Searching crystals with the wurtzite structure for a chosen longitudinal speed of sound

We have 9 crystals with the wurtzite structure. We want one whose longitudinal speed of sound is 7.8 km/s, give or take 0.2 km/s. Candidates are calculated one by one with PBEsol in Quantum ESPRESSO 7.5. We start from the mean atomic mass, which is known for all candidates:

<table>
<tr><th>candidate</th><th>mean atomic mass (u)</th></tr>
<tr><td>BP</td><td>20.9</td></tr>
<tr><td>HgS</td><td>116.3</td></tr>
<tr><td>WN</td><td>98.9</td></tr>
<tr><td>MgO</td><td>20.2</td></tr>
<tr><td>SiSn</td><td>73.4</td></tr>
<tr><td>BeSe</td><td>44.0</td></tr>
<tr><td>BAs</td><td>42.9</td></tr>
<tr><td>LiI</td><td>66.9</td></tr>
<tr><td>AlSb</td><td>74.4</td></tr>
</table>

Earlier work on crystals with the wurtzite structure helps here. In those crystals, the longitudinal speed of sound mostly falls as the mean atomic mass rises. So we pick candidates accordingly. We begin with SiSn. It gives 5.0 km/s. A lower mean atomic mass should bring the value up. So we try BAs, at 42.9 u. The result is 7.8 km/s. This is the crystal we were looking for.